Task: search 15 crystals that contain scandium for a band gap of 1.8 eV within 0.2 eV, running PBE in SIESTA for one candidate at a time. Start from volume per atom, known for each candidate from earlier calculations.

```
candidate              volume per atom (Å³)
ScGa2InO6 (P-3m1)                     11.83
Sc5BN6 (P3m1)                         13.33
ScCu (CsCl type)                      17.12
ScN (P6_3/mmc)                        13.58
ScTi6Ta (P-6m2)                       18.15
ScAgF4 (R-3m)                         13.50
Sc3InC (Pm-3m)                        18.97
ScNiSb (half-Heusler)                 19.19
ScNbGa2 (P4/mmm)                      17.60
LaScF6 (P2/m)                         15.29
ScP2 (P6/mmm)                         16.87
ScInO3 (R-3)                          12.71
ScGaO3 (Pnma)                         10.48
La3ScIn4 (I4mm)                       29.23
RbScTi2O6 (I-42m)                     11.57
```

Earlier results for crystals that contain scandium show that a larger volume per atom mostly goes with a smaller band gap. This guides the choice.

Candidate 1 is ScN, which gives 0.4 eV. The result is below the target, so we move to a smaller volume per atom and take RbScTi2O6, at 11.57 Å³. Result: 1.9 eV. This is the one looked for. It agrees with 1.8 eV within the tolerance.